Our task is to find, among 10 films with (10-10) faces, a crystal whose surface energy equals 1.615 J/m² within 0.070 J/m². Calculations with SevenNet-l3i5 in SevenNet are carried out for one candidate at a time.

Earlier work has established the mean nearest-neighbour distance of all candidates. The values are as follows.

| candidate | crystal structure | film | mean nearest-neighbour distance (Å) |
|---|---|---|---|
| CoCu3Sn4(10-10) | P-3m1 | 10.4 Å | 2.5655 |
| Sr(10-10) | hcp | 7.2 Å | 4.2166 |
| InSb(10-10) | wurtzite | 16.2 Å | 2.8552 |
| Nb2CN(10-10) | P-3m1 | 5.2 Å | 2.1376 |
| ScHf5(10-10) | P-62m | 9.5 Å | 3.1095 |
| AlAs(10-10) | wurtzite | 3.5 Å | 2.4206 |
| MgZnO2(10-10) | R-3m | 4.3 Å | 1.9170 |
| Ti2GaC(10-10) | P6_3/mmc | 13.2 Å | 2.2572 |
| InAuO2(10-10) | R-3m | 4.8 Å | 2.0386 |
| ScGa2InO6(10-10) | P-3m1 | 11.5 Å | 1.9807 |

The choice is guided by a tendency seen in earlier results for films with (10-10) faces: a larger mean nearest-neighbour distance mostly goes with a lower surface energy.

1. The first calculation, for Sr(10-10), yields a surface energy of 0.100 J/m².
2. This is too low, so a crystal with a smaller mean nearest-neighbour distance is taken next: CoCu3Sn4(10-10), with a mean nearest-neighbour distance of 2.5655 Å. It gives 0.742 J/m².
3. Since the value is too low, the next candidate should have a smaller mean nearest-neighbour distance. We choose MgZnO2(10-10) (1.9170 Å), which gives 1.653 J/m².

With 1.653 J/m², MgZnO2(10-10) meets the target of 1.615 J/m². The search required three runs.